## Finding the biaxial strain in the (0001) plane that gives MoS2 (R3m) the right density

To settle which biaxial strain in the (0001) plane yields a density of 5.11 g/cm³ for MoS2 (R3m), within 0.01 g/cm³, a series of LDA calculations was run in CP2K. Because runs can only be performed at 0, +0.75, +1.5 and +2.25 %, the question comes down to choosing among these settings.

To begin with, a run at 0 % gives 5.26 g/cm³. So far the result is too high. Physics offers a guide here: stretching a crystal usually lowers its density. Following that hint, the next run uses +1.5 % and yields 5.16 g/cm³. On a linear estimate, the target lies at about +2.25 %. The nearest setting that can be used is +2.25 %, and it gives 5.11 g/cm³. That is within the tolerance, so the search ends there, after three runs.